We want the share of Bi replaced by Sb at which GaInBiAs (R3m) has a density of 5.59 g/cm³, within 0.05 g/cm³. The calculations for this are done with r2SCAN+D3(BJ)-ATM in the unnamed plane-wave code. One practical point before we go on: calculations can be done only at 0, 25, 50, 75 and 100 %.

The calculation at 0 % comes first and gives 6.52 g/cm³. Here is what we know so far: the first run used the end of the range, and its value is too high. The remaining settings all lie on one side of it. Trying 50 % next, we get 6.06 g/cm³. Good direction, but not enough. We try 75 %, further on, which gives 5.82 g/cm³. Following a straight line through the last two runs, the target should be at about 99 %. So we try 100 %, the nearest available setting, and get 5.59 g/cm³. This falls within the tolerance, so the search is finished.